This part of the data set records a search for the pressure that brings the density of Mg3Zn2O5 (I4/mmm) to 5.394 g/cm³, to within 0.030 g/cm³, using calculations with PBE+D3 in VASP 6.6.1. Calculations in this data set can be run only at 0, 5, 10 and 20 GPa, and no intermediate settings are available.

A first calculation at 0 GPa returns 4.905 g/cm³. The result up to here was too low. Given that pressure raises the density, the appropriate next setting was 10 GPa, and it gave 5.178 g/cm³. Drawing a straight line through the two most recent results puts the target at about 17.9 GPa. The closest setting that can be used is 20 GPa, which gives 5.411 g/cm³. As this lies within the tolerance of the target, the search ended at this point.